# Which of the crystals of four elements has the wanted effective hole mass

The task is to find, among 13 crystals of four elements, one with an effective hole mass of 2.596 mₑ ± 0.200 mₑ. Candidates are calculated one by one with r2SCAN+rVV10 in VASP 6.6.1. The structures were not relaxed with the method used here. They were relaxed with PBE first.

The candidates and their band gaps from earlier calculations are listed in the table.

```
candidate         band gap (eV)
YAlGa2N4 (Pm)               2.0
YMg2VO6 (Cc)                2.4
Zr2Rh2BiSb (R3m)            1.2
NaLuTi2O6 (Amm2)            2.9
Mg3CdTe3S (Pmm2)            1.9
ScAlGa2N4 (Pm)              3.0
ZrTiPb2O6 (Amm2)            2.7
AgBiP2Se6 (P2_1)            2.0
SrLuCuS3 (Cmcm)             1.6
Al2GaInO6 (Cm)              2.5
ZrTi3S2O6 (C2/m)            0.4
Ge5SnTe4Se2 (Cm)            0.5
AlGaInN3 (Pmm2)             1.4
```

Among crystals of four elements, those with a larger band gap mostly have a larger effective hole mass. Earlier results show this. The search uses it.

First comes Al2GaInO6, with an effective hole mass of 4.996 mₑ.

That is too high. The next candidate has a smaller band gap. It is AlGaInN3, at 1.4 eV, and it gives 0.534 mₑ.

A straight line through the last two results reaches the target at a band gap near 1.9 eV. The closest candidate still left is Mg3CdTe3S (1.9 eV), which gives 0.566 mₑ.

The result lies below the target. Next is YMg2VO6, with a larger band gap of 2.4 eV. It gives 5.332 mₑ.

Since this exceeds the target, the search moves to a smaller band gap. YAlGa2N4 has 2.0 eV and gives 2.774 mₑ.

This is the crystal sought. The search took five runs.